Using PET-OMAD-S in UPET, we look for the strain along [100] under uniaxial stress at which Ge7Sn (Amm2) has a uniaxial stress of 1.545 GPa, give or take 0.200 GPa. The workflow can run calculations only at -2, -1, +1 and +2 %.

A first run at −2 % yields −1.829 GPa. The current value is too low. Since more stretching needs more tensile stress, the next setting has to lie on the side that corrects this, which is +1 %. It gives 0.877 GPa. A linear estimate based on the last two runs points to about +1.7 %. At +2 %, the closest setting available, we obtain 1.666 GPa. Since this is close enough to 1.545 GPa, within the tolerance, no further runs are needed. The search took three runs in total.